### A target density among crystals of space group P4/mmm that contain chlorine

Which of 13 crystals of space group P4/mmm that contain chlorine has a density of 2.7 g/cm³, within 0.1 g/cm³? The density is calculated with PBEsol in GPAW for one candidate at a time. The following table gives the known mean atomic mass of every candidate.

```
candidate,mean atomic mass (u)
Cs2TlAgCl6,79
Rb2LiInCl6,51
CsAgCl2,78
CsNaPb2Cl6,78
K2GeSnCl6,48
CsTlGe2Cl6,70
LiInCl2,48
Na2AlAuCl6,48
TlPbI2Cl,140
Cs2NaGaCl6,57
CsRbCa2Cl6,51
RbAgCl2,66
YBi2ClO4,76
```

Within crystals of space group P4/mmm that contain chlorine, earlier results link a higher mean atomic mass to a higher density in most cases. The candidates are chosen accordingly. Starting with TlPbI2Cl, the density is found to be 5.5 g/cm³. This result is too high, so the next candidate has a lower mean atomic mass: Cs2TlAgCl6, with 79 u. It gives 4.5 g/cm³. Because the result is too high, K2GeSnCl6 is calculated next. Its mean atomic mass of 48 u is lower, and it yields 2.7 g/cm³. The crystal therefore meets the requirement, and no further candidate is examined.